The aim is to find the share of Cl replaced by Se at which BeCl2 (Ibam) has a maximum gap near the Fermi level of 4.389 eV to within 0.040 eV. Each run is a PBE+D3(BJ) calculation in VASP. The accessible settings are limited to 0, 5, 12.5 and 25 %.

Starting from 5 % gives 4.497 eV. With the value too high and only one point so far, the next calculation is placed at 0 %, which yields 6.544 eV.

The result moved away from the target. Reversing direction, the next run at 12.5 % returns 4.302 eV. The search ends without a match. The results at 5 % and 12.5 %, which are neighbours among the available settings, bracket 4.389 eV, yet both fall outside the tolerance. 12.5 % comes closest, at 4.302 eV. Linear interpolation puts the target near 9.2 %.